The search covers 13 crystals of three elements. The goal is an effective electron mass of 0.30 mₑ within 0.02 mₑ, calculated for each candidate in turn with r2SCAN+D3(BJ) in GPAW 26.7.0. Before these calculations, another method, PBEsol, relaxed the structures.

Earlier calculations give the band gap for every candidate. We collect these values in the following table.

```
candidate,structure,band gap (eV)
LiGaTe2,I-42d,2.044
Al4AsP3,P-43m,1.624
In3AsP2,Imm2,0.728
Na2CuBr3,P-3m1,2.007
Li2CO3,C2/m,5.167
Na2GeO3,Cmc2_1,3.689
Cu4BrCl3,P3m1,1.017
K2BrCl,P4/mmm,5.440
LiAlTe2,I-42d,2.715
Al2BiAs,P-4m2,0.587
AlGa5P6,P3m1,1.871
AlBN2,Pmc2_1,4.670
GaAgTe2,I-42d,0.752
```

Among crystals of three elements, those with a larger band gap mostly have a larger effective electron mass in earlier results, and this guides our choice. First you compute Cu4BrCl3 and get 0.25 mₑ. That is too low, so the next candidate has a larger band gap: AlGa5P6, with 1.871 eV. It gives 0.33 mₑ. The last two points suggest, on a straight line, a band gap of roughly 1.551 eV. Among the remaining crystals Al4AsP3 is closest, at 1.624 eV. Its result is 0.30 mₑ. That matches the target of 0.30 mₑ, and the search ends after three runs.